# Pressure as a route to a target maximum zone-centre phonon frequency without LO shift in Si5Ge (P3m1)

At which pressure does the maximum zone-centre phonon frequency without LO shift of Si5Ge (P3m1) reach 503.59 cm⁻¹, within 1.00 cm⁻¹? Calculations with PBE in VASP answer this. Runs could be performed at 0, 1, 2, 3 and 4 GPa and at no other settings.

A first calculation at 0 GPa gives 493.31 cm⁻¹.

With the first run placed at the extreme end of the range and its result too low, the search could only move in one direction. 2 GPa was therefore tried next, giving 504.01 cm⁻¹.

Since this is within the tolerance of the target value, the search was complete after two runs.